Search over pressure for a target volume per atom in CsReO4 (I4_1/amd)

The objective was a volume per atom of 17.486 Å³ (tolerance 0.200 Å³) for CsReO4 (I4_1/amd), adjusted through the pressure. Runs were done in SIESTA with PBEsol. Runs were possible only at 0, 2, 4, 6 and 8 GPa.

Run one was done at 4 GPa and gave 18.250 Å³. The last result was too high. The next setting, 8 GPa, was chosen on the side indicated by the fact that pressure lowers the volume per atom. It gave 16.997 Å³.

A straight-line estimate through the last two results gave roughly 6.4 GPa. Rounded to the nearest available setting, 6 GPa, this yielded 17.551 Å³. This was within the tolerance, and the search ended after three runs.

A complete log of the runs, in order of execution, follows.

| pressure (GPa) | volume per atom (Å³) |
|---|---|
| 4 | 18.250 |
| 8 | 16.997 |
| 6 | 17.551 |